# Searching crystals of three elements for a target density

Which of 12 crystals of three elements has a density of 15.6 g/cm³, within 0.3 g/cm³? We calculate the density with PBEsol in the unnamed plane-wave code, one candidate after another.

The table below lists the known mean atomic mass of every candidate.

| candidate | structure | mean atomic mass (u) |
|---|---|---|
| ZrMoC2 | P-6m2 | 52.80 |
| Mg2Sc6O | Fm-3m | 37.15 |
| MgMoN2 | P6_3/mmc | 37.07 |
| GaInN2 | Pmc2_1 | 53.14 |
| In2CuIr | P4/mmm | 121.35 |
| VCrN2 | I4mm | 32.74 |
| GaIn3As4 | R3m | 89.23 |
| ZrHf3N4 | Cmmm | 85.34 |
| CaCu2Sn2 | Cmcm | 80.92 |
| TiTaW2 | P4/mmm | 149.12 |
| Ag3PSe4 | Pmn2_1 | 83.81 |
| ZrMoN2 | P4/nmm | 53.80 |

Among crystals of three elements, a higher mean atomic mass mostly goes with a higher density, according to earlier results. The search uses this to pick the next candidate.

For the first candidate, ZrMoC2, the calculation yields 7.9 g/cm³. To bring the result up, we take a crystal with a higher mean atomic mass, namely In2CuIr at 121.35 u. Its result is 12.2 g/cm³. This is too low, so we turn to a crystal with a higher mean atomic mass: TiTaW2, with 149.12 u, which gives 15.4 g/cm³. The result matches the target within the tolerance, which identifies this crystal as the one sought.